The question here is which of 13 crystals that contain indium has a maximum zone-centre phonon frequency without LO shift of 225.81 cm⁻¹ to within 20.00 cm⁻¹. We calculate the maximum zone-centre phonon frequency without LO shift candidate by candidate with CHGNet 0.3.0, using the chgnet package. Earlier calculations give the volume per atom for every candidate, as summarised in the following table.

```
candidate  structure  volume per atom (Å³)
Ti2InC      P6_3/mmc                 15.34
SrCrInO4        I4mm                 12.91
InRh       CsCl type                 17.10
In2S3            R-3                 23.76
ZnIn         WC type                 22.24
InAlSb2          R3m                 33.07
GaInAs2        P-4m2                 26.68
TaInAg2O5       P4mm                 15.07
InN             Pa-3                 15.11
MgInAg2      Heusler                 19.38
MnInF4         P-43m                 18.90
GaInSb2        P-4m2                 33.23
MnIn2FeO6      P-6m2                 12.29
```

For crystals that contain indium, earlier results indicate that the maximum zone-centre phonon frequency without LO shift is mostly lower where the volume per atom is larger. We rely on this when choosing candidates.

The search starts with InAlSb2, which gives 199.11 cm⁻¹. To bring the result up, we pick a crystal with a smaller volume per atom, namely GaInAs2 (26.68 Å³), and obtain 169.44 cm⁻¹. Contrary to the rule of thumb, GaInAs2 takes us further from the target. The volume per atom evidently does not decide everything, and the search goes on. Being below the target, this calls for a candidate with a smaller volume per atom. In2S3, at 23.76 Å³, gives 228.28 cm⁻¹. In2S3 gives 228.28 cm⁻¹, close enough to 225.81 cm⁻¹, and is the answer after three runs.